## Search among crystals that contain magnesium for a crystal with a prescribed effective electron mass

We sought which of 11 crystals that contain magnesium has an effective electron mass of 0.115 mₑ, within 0.009 mₑ, calculating the effective electron mass one candidate at a time with PBE in GPAW 26.7.0. The crystal structures used in these calculations had previously been relaxed at the PBEsol level. The following table collects the band gaps of the candidates, which are known from earlier calculations.

| candidate | structure | band gap (eV) |
|---|---|---|
| Mg4Te3Se | P3m1 | 2.057 |
| Mg2SiGeN4 | P2_1 | 3.510 |
| MgZn4CdO6 | P3 | 0.926 |
| MgCdSe2 | P3m1 | 1.387 |
| MgZn2CdSe4 | Pm | 1.320 |
| MgCdHgS3 | P3m1 | 0.793 |
| MgZnSe2 | P3m1 | 1.673 |
| MgHgSe2 | P3m1 | 0.307 |
| MgZnHgTe3 | C222 | 0.798 |
| Mg2Pt3O8 | R-3m | 1.779 |
| Mg3Zn3Se5S | P3m1 | 1.821 |

The choice among the candidates is guided by earlier results for crystals that contain magnesium, in which a larger band gap mostly came with a larger effective electron mass.

Calculated first, MgHgSe2 has an effective electron mass of 0.046 mₑ.

Since the result falls short of the target, we moved to a larger band gap and calculated MgCdHgS3 (0.793 eV), obtaining 0.112 mₑ.

With this result, the search has found the crystal it was looking for, after two runs.